# Tuning the density of In2GeS4 (I-4m2) by pressure

The goal is a density of 5.38 g/cm³ for In2GeS4 (I-4m2), within 0.03 g/cm³. We vary the pressure and calculate with PBEsol in GPAW 26.7.0. Calculations are available only at 0, 2, 4 and 8 GPa.

We start at 0 GPa. This gives 4.88 g/cm³. Because pressure raises the density, a result that is too low points to 4 GPa. That setting gives 5.15 g/cm³. Drawing a straight line through the last two results points to about 7.4 GPa. At the nearest setting, 8 GPa, the result is 5.38 g/cm³. This is within the tolerance of the target, so the search stops.

A full list of the runs, in order, is given below.

```
pressure (GPa)  density (g/cm³)
0                          4.88
4                          5.15
8                          5.38
```